The question was which of these 15 films that contain phosphorus has an ionisation energy of 4.92 eV, give or take 0.05 eV. I ran the candidates one by one with PBE in PySCF. The structures were relaxed first, with PBEsol. These calculations used them as they were. Here is the band gap of each candidate from earlier calculations.

<table>
<tr><th>candidate</th><th>crystal structure</th><th>film</th><th>band gap (eV)</th></tr>
<tr><td>Al6SbAs2P3(100)</td><td>C2</td><td>18.0 Å</td><td>0.804</td></tr>
<tr><td>In2PN(110)</td><td>–</td><td>8 Å, N at the surface</td><td>0.214</td></tr>
<tr><td>AlIn4AsP4(11-20)</td><td>R3m</td><td>6.2 Å</td><td>0.620</td></tr>
<tr><td>AlP(110)</td><td>zinc blende</td><td>15.5 Å</td><td>1.221</td></tr>
<tr><td>ScAlAsP(100)</td><td>Pmn2_1</td><td>6.1 Å</td><td>0.887</td></tr>
<tr><td>AlGaPN(11-20)</td><td>P3m1</td><td>3.5 Å</td><td>2.510</td></tr>
<tr><td>AlInSbP(11-20)</td><td>R3m</td><td>8.4 Å</td><td>0.900</td></tr>
<tr><td>InP(110)</td><td>zinc blende</td><td>8.3 Å</td><td>1.347</td></tr>
<tr><td>BaPCl(010)</td><td>Cc</td><td>4.7 Å</td><td>1.293</td></tr>
<tr><td>In3As2P(100)</td><td>Imm2</td><td>6.4 Å</td><td>0.477</td></tr>
<tr><td>GeSnPCl(11-20)</td><td>R3m</td><td>7.8 Å</td><td>0.454</td></tr>
<tr><td>AlIn2Sb2P(010)</td><td>Imm2</td><td>11.0 Å</td><td>0.290</td></tr>
<tr><td>GaP(10-10)</td><td>wurtzite</td><td>10.0 Å</td><td>1.462</td></tr>
<tr><td>AlInP2(11-20)</td><td>R3m</td><td>8.0 Å</td><td>1.481</td></tr>
<tr><td>Cd2PCl(11-20)</td><td>P3m1</td><td>6.5 Å</td><td>1.271</td></tr>
</table>

For films that contain phosphorus, earlier results show a clear trend. A larger band gap usually means a higher ionisation energy. So I picked candidates with that in mind. First up was ScAlAsP(100). The result was 4.85 eV. The result was below the target. So I went to a larger band gap and chose AlInSbP(11-20) (0.900 eV). That gave 4.89 eV. That matches 4.92 eV within the tolerance. This is the one. It took two runs.